I ask at which shear strain between [1-100] and [11-20] the minimum direct gap of BN (wurtzite) reaches 7.794 eV, within 0.020 eV, and answer it with PBEsol calculations in VASP. Calculations can be done at 0, +1.12, +2.25 and +3.38 % and at no other settings.

At 0 % the result is 8.200 eV.

The first run used a setting at one end of the available range, and its result was too high. Only the settings on one side of it are left, so I run +2.25 % next. It gives 8.004 eV.

The direction was right but the step too short. At +3.38 %, further on, the result is 7.806 eV.

This result lies close enough to 7.794 eV, and the search ends after three runs.

The table below gathers every run from this entry, in the order I carried them out.

| strain (%) | minimum direct gap (eV) |
|---|---|
| 0 | 8.200 |
| 2.25 | 8.004 |
| 3.38 | 7.806 |